# Finding the right biaxial strain in the (0001) plane for a target density of Si3Ge3N8 (P31c)

Using MACE-MPA-0 in MACE 0.3.16, we search for the biaxial strain in the (0001) plane that gives Si3Ge3N8 (P31c) a density of 4.180 g/cm³, within a tolerance of 0.009 g/cm³. Only the settings 0, +1, +2 and +3 % can actually be computed here.

The first run, at 0 %, gives 4.237 g/cm³. So far the result is too high. We know that stretching a crystal usually lowers its density. That points us to +2 %, and this run gives 4.119 g/cm³.

A linear estimate from the last two points puts the target near +1.0 %, so we run at +1 %, the closest setting, and get 4.178 g/cm³. That meets the target, so we stop after three runs.